This search covered 11 crystals of space group C2/m and sought a volume per atom of 13.43 Å³, within 0.40 Å³. Each candidate was calculated individually with r2SCAN using VASP. Each candidate is listed below together with its known mean atomic mass.

<table>
<tr><th>candidate</th><th>mean atomic mass (u)</th></tr>
<tr><td>Cd2Sn3O8</td><td>54.5</td></tr>
<tr><td>TiTaAl2C4</td><td>41.4</td></tr>
<tr><td>Ni3S4</td><td>43.5</td></tr>
<tr><td>Zr4CN3</td><td>52.4</td></tr>
<tr><td>Ta2I</td><td>162.9</td></tr>
<tr><td>Zn3Te2Se</td><td>88.4</td></tr>
<tr><td>GdGa3O6</td><td>46.2</td></tr>
<tr><td>Zr3MoC4</td><td>52.2</td></tr>
<tr><td>Co2NiPtSi8</td><td>49.7</td></tr>
<tr><td>Hf2SiGeO8</td><td>48.8</td></tr>
<tr><td>GeO2</td><td>34.9</td></tr>
</table>

Candidates were chosen according to earlier findings for crystals of space group C2/m, in which a higher mean atomic mass mostly accompanied a larger volume per atom.

We began with Hf2SiGeO8, which gave 10.48 Å³. As the result was too low, Zn3Te2Se followed, with a higher mean atomic mass of 88.4 u. It gave 22.11 Å³. From a straight line through the two latest results, the target was expected near a mean atomic mass of 58.8 u. We therefore calculated Cd2Sn3O8, with 54.5 u, and obtained 13.68 Å³. This value fell within the tolerance, so the crystal was accepted and the search was concluded.